# The density of AlBN2 (P3m1) as a function of share of Al replaced by Ga

We want to find the share of Al replaced by Ga at which the density of AlBN2 (P3m1) comes to 5.12 g/cm³, to within 0.09 g/cm³, and use LAK calculations in VASP for this purpose. We cannot choose the setting freely, because runs are possible only at 0, 33.3, 66.7 and 100 %.

The first run, at 0 %, gives 3.29 g/cm³. Since the first run, made at the end of the range, gave a value that was too low, every setting that could raise it lies on the same side. We take 33.3 % next and find 3.92 g/cm³. Drawing a straight line through the last two results, we expect the target near 97 %. We run the closest available setting, 100 %, and obtain 5.09 g/cm³. The result therefore meets the target of 5.12 g/cm³ within the tolerance, and we end the search.